Progress report: biaxial strain in the (111) plane and the volume per atom of Al (fcc)

This part concerns Al (fcc). Using AM05 calculations in Quantum ESPRESSO, I search for the biaxial strain in the (111) plane at which its volume per atom is 16.391 Å³, give or take 0.020 Å³. My runs are restricted to -0.8, 0, +0.8 and +1.6 %.

At 0 % I get 16.067 Å³. The value so far was too low. Since stretching a crystal usually gives it more volume, I moved to +0.8 %, on the side this points to, and obtained 16.228 Å³. On a linear estimate through the last two runs, the target lies at about +1.61 %. I used +1.6 %, the nearest available, and obtained 16.398 Å³. This meets the target within the tolerance, so I concluded the search after three runs.

The following table gathers the runs discussed above, listed in the sequence in which I performed them.

```
strain (%)  volume per atom (Å³)
0                         16.067
0.8                       16.228
1.6                       16.398
```